Which of 10 crystals with the fluorite structure has a lattice parameter a of 5.41 Å, within 0.03 Å? We calculate the lattice parameter a one candidate at a time with r2SCAN in the unnamed plane-wave code.

We start from the known mean atomic mass of all candidates:

| candidate | mean atomic mass (u) |
|---|---|
| ZrO2 | 41.07 |
| ZrS2 | 51.78 |
| HgF2 | 79.53 |
| MgF2 | 20.77 |
| TiO2 | 26.62 |
| NbO2 | 41.63 |
| CoGe2 | 68.06 |
| SiO2 | 20.03 |
| NiCu2 | 61.93 |
| HfO2 | 70.16 |

We let earlier results guide the choice: for crystals with the fluorite structure, the lattice parameter a is mostly larger where the mean atomic mass is higher. The first candidate is NbO2, and its lattice parameter a comes out as 4.97 Å. Since the value is too low, we choose NiCu2, with a higher mean atomic mass of 61.93 u, and obtain 5.41 Å. The result satisfies the target 5.41 Å, so the search ends here. It takes two runs.